We search 9 crystals with the half-Heusler structure for a shear modulus of 44.9 GPa, within 2.0 GPa. Each candidate needs its own calculation. These use PBEsol in VASP.

For each candidate, the formation energy is already known from previous calculations. The table collects them.

```
candidate  formation energy (eV/atom)
KAlSi                          0.3636
YPtBi                         -1.0549
InNiBi                        -0.0573
ZnAlAu                        -0.2864
TiIrSb                        -0.8101
VWSi                           0.5631
YNiBi                         -0.7281
YPdBi                         -0.9755
MgAgSn                        -0.2016
```

We know something about crystals with the half-Heusler structure from earlier results. When their formation energy rises, their shear modulus mostly falls. So a candidate with a higher formation energy likely has a lower shear modulus.

We begin with KAlSi, which gives 15.2 GPa. This is too low. So we pick a crystal with a lower formation energy: ZnAlAu, with -0.2864 eV/atom. It gives 17.1 GPa. We are below the target. Next is YPtBi, with a lower formation energy of -1.0549 eV/atom. Its result is 45.6 GPa. The tolerance is met. We have found the crystal we were looking for.